## Matching a target surface energy within a set of films with (100) faces that contain tin

Among 14 films with (100) faces that contain tin, we look for one whose surface energy comes to 0.85 J/m², with a tolerance of 0.04 J/m². We compute the surface energy candidate by candidate, using PET-OMat-S in UPET. Each candidate's mean nearest-neighbour distance is known from earlier calculations. The values are as follows.

| candidate | crystal structure | film | mean nearest-neighbour distance (Å) |
|---|---|---|---|
| PbSnS2(100) | C2/m | 20.6 Å | 2.72 |
| Rb2SnO2(100) | P2_12_12_1 | 8.8 Å | 2.34 |
| HfSnO4(100) | Cmmm | 10.3 Å | 2.04 |
| Mg2Cu2SnSb(100) | Pmn2_1 | 8.7 Å | 2.63 |
| Si2GeSnC2(100) | Imm2 | 9.3 Å | 2.04 |
| SnPbSe2(100) | P4/nmm | 8.7 Å | 2.86 |
| Li2Sn5(100) | P4/mbm | 15.2 Å | 3.01 |
| VSnO4(100) | Cmmm | 6.5 Å | 1.91 |
| NiAg2Sn(100) | P4/nmm | 6.3 Å | 2.67 |
| AuSn2Sb2(100) | Aea2 | 13.1 Å | 2.79 |
| InSnBi(100) | I4mm | 5.4 Å | 3.20 |
| Ni2CuSn(100) | Ama2 | 4.2 Å | 2.52 |
| Ag3Sn(100) | Pmmn | 7.3 Å | 2.96 |
| AgAuPdSn(100) | Pmn2_1 | 7.0 Å | 2.86 |

Among films with (100) faces that contain tin, a larger mean nearest-neighbour distance mostly goes with a lower surface energy, according to earlier results. This guides which candidate I pick next.

We begin the search with Li2Sn5(100). Its surface energy comes out as 0.41 J/m². The value falls short of the target. We therefore try Mg2Cu2SnSb(100), which has a smaller mean nearest-neighbour distance of 2.63 Å, and obtain 0.81 J/m². This matches 0.85 J/m² within the tolerance, so the search ends here after two runs.